This section searches 9 crystals of three elements for one with an elastic constant C44 of 20.49 GPa within 1.00 GPa. Each candidate's elastic constant C44 is calculated in turn with PET-OMat-S, using UPET 0.3.1.

Earlier calculations give the following values of volume per atom for the candidates.

```
candidate          volume per atom (Å³)
MnCoPb (P6_3/mmc)                15.986
K3Co2Cl7 (I4/mmm)                25.558
MgMnO2 (P3m1)                    13.250
BAsO4 (I-4)                      12.030
Co3NiSn4 (R3)                    15.911
GaInSb2 (R3m)                    33.319
Mg4CBr4 (I4/mmm)                 20.239
K2PtCl6 (Fm-3m)                  27.872
Ga4CuIr (I422)                   15.941
```

Earlier results for crystals of three elements show that those with a larger volume per atom mostly have a lower elastic constant C44, and this guides the choice of candidates.

A first calculation, for K2PtCl6, returns 8.48 GPa.

With the value below the target, a candidate with a smaller volume per atom is needed, and Mg4CBr4 (20.239 Å³) gives 17.17 GPa.

A straight line through the two most recent results gives an estimated volume per atom of 17.323 Å³ for the target. MnCoPb, whose volume per atom of 15.986 Å³ is the nearest available, gives 21.06 GPa.

The result is within tolerance of the target, which identifies this as the crystal sought.